### Setting the biaxial strain in the (0001) plane to obtain a given volume per atom for YNb3C3 (P-6m2)

To find where the volume per atom of YNb3C3 (P-6m2) equals 15.68 Å³ within 0.04 Å³, we vary the biaxial strain in the (0001) plane and calculate each setting with PBE in VASP. We compute this quantity only at -3, -1.5, 0, +1.5 and +3 %.

Starting at 0 %, we obtain a value of 16.30 Å³.

So far the value is too high. The known trend that stretching a crystal usually gives it more volume points toward −3 %, and the run there produces 15.70 Å³. This result lies within the tolerance, and the search ends.